# Tuning the volume per atom of BaAl4 (I4/mmm) by biaxial strain in the (100) plane

We looked for the biaxial strain in the (100) plane at which the volume per atom of BaAl4 (I4/mmm) comes to 22.6 Å³, allowing a tolerance of 0.1 Å³. Each run used PET-MAD-S 1.6 in UPET. Calculations are available only at the following settings: -4.5, -3, -1.5 and 0 %.

The search begins at 0 %, which gives 23.6 Å³. The value so far is too high. Since stretching a crystal usually gives it more volume, the next setting to try is −1.5 %, which gives 23.1 Å³.

From the last two runs, a linear estimate places the target at about −3.0 %. At −3 %, the closest available setting, the result is 22.6 Å³. That meets the target within the tolerance, which ends the search after three runs.